**Picking from crystals that contain lithium a crystal with the right mean nearest-neighbour distance**

I looked for one of 10 crystals that contain lithium with a mean nearest-neighbour distance of 2.87 Å within 0.04 Å, calculating the candidates one by one with PBE+D3(BJ) in VASP. The table below lists each candidate together with its mean atomic mass, known beforehand.

\begin{tabular}{lr}
\hline
candidate & mean atomic mass (u) \\
\hline
LiInI4 (P-3m1) & 105 \\
LiCl (rock salt) & 21 \\
LiSe2ClO2 (Imm2) & 39 \\
LiCuBr2 (P-4m2) & 58 \\
LiAg2Sb (Heusler) & 86 \\
LiAsO2 (P3m1) & 28 \\
LiLaPCl (R3m) & 53 \\
Li4I2O (I4/mmm) & 43 \\
LiBiO2 (P4mm) & 62 \\
LiBiCl4 (C2/m) & 60 \\
\hline
\end{tabular}

Among crystals that contain lithium, a higher mean atomic mass usually goes with a larger mean nearest-neighbour distance, at least in earlier results. That steered which candidates I picked.

First up was LiAsO2, at 1.94 Å. That is too low, so the next candidate had a higher mean atomic mass: LiAg2Sb, at 86 u. It gave 2.87 Å. This crystal fits the target, so no further candidates needed checking.